## Searching films that contain sulfur for a chosen ionisation energy

In this example we search among 10 films that contain sulfur. The goal is an ionisation energy of 5.95 eV, within 0.09 eV. We run r2SCAN calculations in VASP, one candidate after another. All structures had been relaxed in advance. That relaxation used PBE, a different method.

The next table shows one known value per candidate. It is the band gap, taken from earlier calculations.

```
candidate       crystal structure                    film  band gap (eV)
ScTlS2(11-20)            P6_3/mmc                   9.5 Å          1.760
Cd2TeS(11-20)                   –  8 Å, Te at the surface          2.239
SiS2(110)                       –  10 Å, S at the surface          2.774
Ge2TeS(010)                    Cm                   8.1 Å          1.122
CdS(110)              zinc blende                  16.7 Å          1.780
In2SeS(100)                Pmn2_1                   8.2 Å          1.660
CrAuS2(11-20)                R-3m                   7.1 Å          0.667
Si4SO7(110)                     –  12 Å, S at the surface          3.556
Cd5Te4S(11-20)                R3m                   6.9 Å          1.835
NaSbSeS(11-20)                R3m                  10.2 Å          1.260
```

For films that contain sulfur, a larger band gap mostly goes with a higher ionisation energy. Earlier results show this. It helps us pick the next candidate.

Let us begin with CrAuS2(11-20). Its ionisation energy is 5.65 eV.

This result is too low. So we pick a crystal with a larger band gap. We choose Ge2TeS(010), whose band gap is 1.122 eV. It gives 5.14 eV.

The result for Ge2TeS(010) is a surprise. It lies further from the target, although the band gap suggested otherwise. The band gap is not the only factor. The search continues. As the value falls short of the target, a candidate with a larger band gap is chosen, namely Cd5Te4S(11-20) (1.835 eV), which yields 5.64 eV.

A straight line through the last two results puts the target at a band gap of about 2.277 eV. Of the remaining candidates, Cd2TeS(11-20) comes nearest (2.239 eV), and it gives 5.96 eV.

This crystal fits. The search is over.